The task is to find, among 12 crystals that contain aluminium, one with a minimum direct gap of 1.00 eV within 0.10 eV. Each candidate is calculated in turn with PBEsol in SIESTA 5.4.2. All structures come from an earlier relaxation with r2SCAN, a different method. Known in advance is the mean atomic mass of every candidate:

```
candidate                  mean atomic mass (u)
AlIn4P5 (R3m)                             64.11
LaYAl2O6 (R3)                             37.78
LaAlO3 (cubic perovskite)                 42.78
AlGa2As2P (Cm)                            57.87
Al3GaP4 (Cm)                              34.32
LaY2AlO6 (Pmn2_1)                         43.97
Al2GaInSb4 (Cm)                           90.69
Al2O3 (Pna2_1)                            20.39
NbAlO4 (C2/m)                             30.65
Sc4Al3N7 (R3m)                            25.63
AlIn3N4 (Pm)                              53.43
LaAl2BiO6 (P-3m1)                         49.78
```

To choose the next candidate, use the trend seen earlier for crystals that contain aluminium: those with a higher mean atomic mass mostly have a smaller minimum direct gap.

First comes Sc4Al3N7. Its minimum direct gap is 1.31 eV. That is too high, so a crystal with a higher mean atomic mass comes next: NbAlO4, with a mean atomic mass of 30.65 u. It gives 3.74 eV. The result for NbAlO4 moved away from the target, against the rule of thumb, so mean atomic mass is not all that counts. The search continues. Since the value is too high, the search moves to a higher mean atomic mass. The choice is AlIn4P5 (64.11 u), which gives 1.01 eV. That matches the target of 1.00 eV, and the search stops after three runs.